At which biaxial strain in the (010) plane does the density of Sc3AlN4 (Pm) reach 3.56 g/cm³, to within 0.01 g/cm³? Calculations with PBE in VASP 6.6.1 can answer that. Here the choice is restricted: a run can be set up at -3, -2, -1 and 0 %, but nowhere else.

To begin with, a calculation at -3 % yields 3.62 g/cm³. It is well established that stretching a crystal usually lowers its density. Given that the current value is too high, -2 % is the natural next choice, and it yields 3.59 g/cm³. The last two points, joined by a straight line, suggest about -1.0 %. Taking the nearest setting, -1 %, the result is 3.56 g/cm³. That meets the target within the tolerance, so no further runs are needed.